Here the longitudinal speed of sound of MgZnSeS (Pmm2) should come out at 4.879 km/s, within 0.009 km/s. The unknown is the biaxial strain in the (010) plane. We search for it with PBEsol runs in Quantum ESPRESSO. Calculations can be run at 0, +0.8, +1.6 and +2.4 %, and at no other setting.

To begin, we take +1.6 %. This yields 4.854 km/s.

That is too low. A second point is needed to see the trend. At +2.4 % the value is 4.805 km/s.

That took us further from the target. A run on the other side, at +0.8 %, gives 4.898 km/s.

No setting meets the target. The settings +0.8 % and +1.6 % are neighbours, and 4.879 km/s falls between their results. Both miss the tolerance. The nearer is +0.8 %, with 4.898 km/s. Linear interpolation puts the target at roughly +1.15 %.